Screening films with (010) faces that contain selenium by electron affinity

The task: find, among 13 films with (010) faces that contain selenium, a crystal whose electron affinity is 3.96 eV, within 0.05 eV. Each candidate gets its own PBEsol calculation in GPAW.

Previous calculations supply the band gap for all candidates, which the table shows.

```
candidate,crystal structure,film,band gap (eV)
Cd3TeSeS(010),Cm,6.5 Å,1.5
Ga2HgSe2(010),C2/m,3.7 Å,1.2
ZnCd3Se3S(010),Cm,4.2 Å,2.3
Pt2TeSe2S(010),Cm,3.8 Å,0.6
Pt2Se3S(010),Cm,3.7 Å,0.8
RbBSe3(010),P2_1/c,18.4 Å,1.6
CdHg2Te2Se(010),–,"14 Å, Se at the surface",0.4
Pb3SeS2(010),Immm,6.0 Å,1.3
Pb3TeSe2(010),C2/c,19.8 Å,0.2
MgCd2HgSe4(010),Cm,4.3 Å,1.9
GaAgSeS(010),Cc,8.2 Å,1.5
ZnCd2Te2Se(010),Imm2,4.4 Å,1.5
ZnCdSe2(010),Pmc2_1,14.4 Å,1.3
```

Earlier results on films with (010) faces that contain selenium point to a trend: where the band gap is larger, the electron affinity is mostly smaller. This trend guides the choice.

We begin the search with CdHg2Te2Se(010) and obtain 4.80 eV. Too high. A larger band gap should help, so we try Ga2HgSe2(010) (1.2 eV) and get 3.79 eV. That is too low, so we turn to a crystal with a smaller band gap: Pt2Se3S(010), with 0.8 eV. It gives 4.27 eV. After three runs, we stop the search. The rule and the results point to a band gap between 0.8 eV and 1.2 eV, and no candidate we have not yet tried lies in that window. Ga2HgSe2(010) comes closest, with 3.79 eV.